Which biaxial strain in the (001) plane gives Ni3RuSiGe3 (Pm) the wanted strain normal to the plane

For Ni3RuSiGe3 (Pm), we vary the biaxial strain in the (001) plane and calculate the strain normal to the plane with PBEsol in VASP until it meets -2.3 %, within 0.2 %. The available runs cover -2.4, -1.2, +1.2 and +2.4 % and no other settings.

At +1.2 %, the first calculation yields -1.1 %. Because a crystal that is stretched in a plane usually gets thinner across it, a result that is too high points to +2.4 % as the next setting. That run gives -2.2 %. This value falls within the tolerance, and the search concludes.